Target: elastic constant C12 of 137.8 GPa, tolerance 6.0 GPa, among 13 crystals of space group P-3m1. Elastic constant C12 is computed per candidate, using PET-MAD-S 1.6 in UPET. For each candidate, volume per atom is already known from earlier calculations:

```
candidate   volume per atom (Å³)
Nb4CN3                     10.86
BaSrMg4As4                 26.05
AlAuSn2                    23.06
Si2Ge                      20.97
P3Se2S                     18.01
BaCd2P2                    25.75
SrAl2Ga2                   23.96
KAgF2                      16.65
Cd6Te5Se                   27.31
Nb4Si2CN                   13.78
Si2Sn                      24.79
Ca2NF                      15.57
Zr2MoN3                    11.45
```

The choice follows a trend seen before in crystals of space group P-3m1. A larger volume per atom there mostly means a lower elastic constant C12.

Starting point Si2Ge, result 49.2 GPa. Result too low. Next candidate Zr2MoN3, volume per atom 11.45 Å³, smaller than before. Result 188.3 GPa. From a linear estimate, the target lies at a volume per atom of about 14.91 Å³. Ca2NF has 15.57 Å³ and yields 48.5 GPa. Linear estimate: volume per atom near 12.94 Å³. Nb4Si2CN, at 13.78 Å³, is nearest among those left and gives 141.8 GPa. The result is close enough to 137.8 GPa, so this crystal is the one. Search finished.